## A search over the share of Ge replaced by C for a desired lattice parameter c in Si5Ge3 (Amm2)

Calculations with PBEsol in VASP are used to find the share of Ge replaced by C at which the lattice parameter c of Si5Ge3 (Amm2) matches 10.17 Å, with a tolerance of 0.08 Å. Runs were possible at 0, 33.3, 66.7 and 100 % only, and the discussion below is confined to these settings.

The first calculation, at 33.3 %, gives 10.45 Å.

The result is too high. Since one run alone does not indicate the direction in which to proceed, a further calculation follows at 66.7 %, which yields 10.15 Å.

This is sufficiently close to the target value of 10.17 Å, and the search ends here.